We want to find the thickness of a film with (001) faces at which the density of states near the Fermi level of ZrNi (Cmcm) reaches 0.85 states/eV per atom, within 0.01 states/eV per atom. To answer this, we run calculations with PBEsol in SIESTA. The calculations use crystal structures that we relax beforehand with PBE. Our runs are limited to the settings 6.1, 8.1, 10.2 and 12.2 Å.

At 10.2 Å, our first run yields 0.87 states/eV per atom.

Because the result is too high and one run gives no direction, we add a run at 8.1 Å, which yields 0.93 states/eV per atom.

We reverse the direction and run at 12.2 Å, on the other side, which gives 0.85 states/eV per atom.

This meets the target of 0.85 states/eV per atom within the tolerance, and the search finishes after three runs.